The aim here is to find the share of Hf replaced by Zr that gives HfSiO4 (P2) a formation energy of −3.083 eV/atom, within 0.005 eV/atom. All runs use SevenNet-0, in SevenNet. Runs are available only at 0, 33.3, 66.7 and 100 %.

At 33.3 %, the first run gives −3.045 eV/atom. This is above the target. A second run, at 66.7 %, is needed to find the direction. It gives −3.009 eV/atom.

Moving this way made the value worse. So 0 %, on the other side, is tried next. It gives −3.081 eV/atom. This meets the target of −3.083 eV/atom within the tolerance. The search is complete.

Every run described so far appears in the table below, in the order in which it was done.

```
share replaced (%)  formation energy (eV/atom)
33.3                                    −3.045
66.7                                    −3.009
0                                       −3.081
```